Finding the thickness of a film with (100) faces that gives Sc4AlN5 (C2/m) a chosen work function

This section looks for the thickness of a film with (100) faces that gives Sc4AlN5 (C2/m) a work function of 3.40 eV, allowing a tolerance of 0.02 eV. The calculations were carried out with PBEsol in the unnamed plane-wave code. Because the available runs cover just 4.5, 9, 13.5 and 18 Å, the question can only be answered to the resolution of these settings.

At 13.5 Å, the first calculation gives 3.25 eV.

This is too low. One result is not enough to tell which way to move, so a second run was done at 4.5 Å, and it gives 3.53 eV.

Since the target falls between the values at 4.5 Å and 13.5 Å, I tried 9 Å, which lies between them, and it gives 3.40 eV.

As this falls within the tolerance, no further runs were needed.